Screening crystals that contain selenium for a target Debye temperature

Which of 14 crystals that contain selenium has a Debye temperature of 279.54 K, to within 7.00 K? To answer this, the Debye temperature is calculated candidate by candidate with HSE06, using VASP.

The table below gives, for each candidate, the mean nearest-neighbour distance obtained in earlier calculations.

```
candidate      structure  mean nearest-neighbour distance (Å)
AlCuSe2            I-42d                                2.411
MgSe         zinc blende                                2.574
ZrSiSe4         I4_1/amd                                2.348
Cd2SeS              P3m1                                2.580
Mg2InAgSe4         I-42m                                2.592
Ga2CuAgSe4           I-4                                2.454
Al2CuAuSe4           I-4                                2.432
Ga2SiSe            I-42d                                2.429
Al4SeCN2           I-42m                                1.994
Mg4Se3S            P-43m                                2.509
Au2Se              Pn-3m                                2.409
GaCuSe2            I-42d                                2.430
Mg2AlAgSe4         I-42m                                2.474
CaMgInAgSe4          I-4                                2.625
```

For crystals that contain selenium, earlier results indicate that a larger mean nearest-neighbour distance mostly comes with a lower Debye temperature, so the next candidate is picked accordingly.

For AlCuSe2, with which the search opens, the result is 300.89 K. The result is above the target, so we continue with Al2CuAuSe4, a candidate with a larger mean nearest-neighbour distance (2.432 Å), and obtain 243.89 K. Since the result lies below the target, we turn to a crystal with a smaller mean nearest-neighbour distance, namely Ga2SiSe at 2.429 Å. It gives 339.25 K. Since the result lies above the target, we turn to a crystal with a larger mean nearest-neighbour distance, namely GaCuSe2 at 2.430 Å. It gives 282.41 K. That agrees with the target of 279.54 K closely enough, so this is the crystal in question, and the search stops.